## The uniaxial stress of Ba2ZrTiO6 (P4/mmm) as a function of strain along [110] under uniaxial stress

At which strain along [110] under uniaxial stress does the uniaxial stress of Ba2ZrTiO6 (P4/mmm) come to 2.01 GPa, within 0.40 GPa? I answered this with rigid-ion Morse calculations in LAMMPS. Runs can be done at -1.5, -0.75, +0.75 and +1.5 % and at no other setting.

My first run was at +1.5 %. It gave 3.58 GPa.

The value so far is too high. Since more stretching needs more tensile stress, I moved to +0.75 %, which gave 1.82 GPa.

Since this lies within the tolerance, no further runs were needed. The search took two runs in total.

Interpolating between the runs, I estimate that exactly 2.01 GPa would be reached at about +0.831 %.